**Lattice parameter c across crystals of space group P4/nmm that contain carbon: locating a wanted value**

Which of 10 crystals of space group P4/nmm that contain carbon has a lattice parameter c of 9.160 Å, within 0.070 Å? We answer this by calculating the lattice parameter c with PET-OMat-S in UPET, one candidate after the other.

The table below lists the mean atomic mass of each candidate, which is already known.

| candidate | mean atomic mass (u) |
|---|---|
| ScPdC2 | 43.85 |
| ZrTaC2 | 74.05 |
| YMnC | 51.95 |
| ScAuC2 | 66.49 |
| ScAgC2 | 44.21 |
| LiScC2 | 18.98 |
| ZrTiC2 | 40.78 |
| Zr2CN | 52.12 |
| ScHgC2 | 67.39 |
| TiNbC2 | 41.20 |

In earlier results for crystals of space group P4/nmm that contain carbon, the lattice parameter c has mostly been larger where the mean atomic mass is higher, so the mean atomic mass serves as a guide for picking candidates.

The search begins with ZrTiC2, whose lattice parameter c is 9.024 Å. The result is below the target. We move to a crystal with a higher mean atomic mass, ScPdC2 at 43.85 u, and obtain 7.501 Å. The result for ScPdC2 moved away from the target, against the rule of thumb, so the mean atomic mass is not all that counts. The search goes on. Since the value is too low, we pick ZrTaC2, whose mean atomic mass is higher at 74.05 u. The calculation gives 9.160 Å. This is the crystal the search was looking for.